**Which of the crystals that contain vanadium has the formation energy we are after?**

Using SevenNet-0 in SevenNet, we look for a crystal with a formation energy of -0.402 eV/atom, within 0.050 eV/atom, among 12 crystals that contain vanadium. The candidates are calculated one by one. The table below lists the volume per atom for each candidate, taken from earlier calculations.

```json
[
  {"candidate": "V3CdN (Pm-3m)", "volume per atom (Å³)": 12.68},
  {"candidate": "V3Sn (Pm-3n)", "volume per atom (Å³)": 15.28},
  {"candidate": "VFeC (P3m1)", "volume per atom (Å³)": 10.34},
  {"candidate": "V3Cr5 (P4/mmm)", "volume per atom (Å³)": 12.03},
  {"candidate": "Ti4VN5 (Immm)", "volume per atom (Å³)": 9.51},
  {"candidate": "VSi2 (P6_222)", "volume per atom (Å³)": 12.80},
  {"candidate": "TaNb3V2C6 (C2/m)", "volume per atom (Å³)": 10.65},
  {"candidate": "HfVN2 (P-6m2)", "volume per atom (Å³)": 10.25},
  {"candidate": "Nb3VC4 (Pm-3m)", "volume per atom (Å³)": 10.96},
  {"candidate": "TaVSi2Ge2 (C2)", "volume per atom (Å³)": 14.87},
  {"candidate": "NbV5Pt2 (P-4m2)", "volume per atom (Å³)": 14.69},
  {"candidate": "V3Ga3N8 (P-6)", "volume per atom (Å³)": 13.54}
]
```

Earlier results tell us something useful here: among crystals that contain vanadium, the formation energy is mostly higher when the volume per atom is larger. The choice of candidates follows this trend.

For V3Ga3N8, our first candidate, the calculation gives -0.457 eV/atom. That is too low, so the next candidate should have a larger volume per atom: NbV5Pt2, with 14.69 Å³. It gives -0.400 eV/atom. This is within the tolerance, so this crystal is the one we were looking for.